## Finding the number of layers that gives AlSe (C2/m) a target electron affinity

The goal is the number of layers that brings the electron affinity of AlSe (C2/m) to 3.775 eV, within 0.005 eV. We calculate with rev-vdW-DF2 in VASP 6.6.1. A run is possible at 1, 2, 3 and 5 layers, and at no setting in between or beyond.

The search begins at 5 layers, which gives 3.796 eV. A value that is too high at the outermost setting leaves only one direction open. The search therefore tries 2 layers next and obtains 3.717 eV.

With the target between the values at 2 layers and 5 layers, we try 3 layers next. It gives 3.777 eV. This lies within the tolerance, so the search stops.